### Tuning the shortest interatomic distance of FeCo (Cmmm) by pressure

The aim was to find the pressure at which FeCo (Cmmm) attained a shortest interatomic distance of 2.408 Å within 0.001 Å. Calculations were performed with PBEsol in the unnamed plane-wave code. Only the settings -2, -1, 0, 0.3, 0.7, 1.5, 3, 5, 7.5 and 10 GPa were available for the calculations.

The starting point was 0 GPa, with a result of 2.413 Å. It is known that pressure usually brings the atoms closer together. As the current value was too high, 0.7 GPa was tried next and yielded 2.410 Å.

A linear estimate based on the last two runs gave about 1.17 GPa, and the next calculation was made at the nearest setting, 1.5 GPa. It gave 2.408 Å. This value fell within the tolerance, so the search was concluded after three runs.